### Matching a required minimum optical phonon frequency within a set of crystals with the Heusler structure

Which of 12 crystals with the Heusler structure reaches a minimum optical phonon frequency of 101.67 cm⁻¹, within 5.00 cm⁻¹, is settled by calculation. With PBE in VASP, the candidates are treated one at a time.

For each candidate, the mean nearest-neighbour distance is already known from previous calculations, and the table below gathers them.

```
candidate,mean nearest-neighbour distance (Å)
Li2AlTl,2.872
LiGa2Ru,2.627
LiGa2Pt,2.676
InCdSn2,3.268
Sc2GaPt,2.889
FeRu2Pb,2.734
MgInNi2,2.681
RbNaAu2,3.400
LiGa2Pd,2.682
Ni2PdSn,2.642
MgInPd2,2.811
LiGa2Ni,2.566
```

Among crystals with the Heusler structure, a larger mean nearest-neighbour distance has mostly gone together with a lower minimum optical phonon frequency in earlier results, and the search makes use of this.

First we calculate Ni2PdSn, which gives 146.52 cm⁻¹. Too high. Following the rule of thumb, we choose Sc2GaPt, whose mean nearest-neighbour distance of 2.889 Å is larger, and find 41.62 cm⁻¹. The two latest results, taken on a straight line, point to a mean nearest-neighbour distance of roughly 2.748 Å. We choose FeRu2Pb, whose mean nearest-neighbour distance of 2.734 Å is the nearest remaining, and obtain 159.88 cm⁻¹. Joining the last two results by a straight line, we expect the target at a mean nearest-neighbour distance of about 2.810 Å. Among those left, MgInPd2 (2.811 Å) is nearest and gives 100.71 cm⁻¹. The result meets the target of 101.67 cm⁻¹ within the tolerance, and this crystal is the one sought.